## Finding the thickness of a film with (110) faces that gives SrCaSbI (P4/mmm) a chosen electron affinity

At what thickness of a film with (110) faces does the electron affinity of SrCaSbI (P4/mmm) reach 2.85 eV, to within 0.01 eV? We answer this with calculations using r2SCAN+D3(BJ) in the unnamed code. Only the settings 6.6, 9.9, 13.2 and 16.5 Å are open to calculation, and no values in between can be tried.

Starting at 13.2 Å, we find 2.95 eV. Too high, then. One point says nothing about direction, so we add a run at 16.5 Å and obtain 2.97 eV. The result moved the wrong way, so the next run is at 9.9 Å, in the opposite direction. It gives 2.85 eV. This is within the tolerance, and the search ends here after three runs.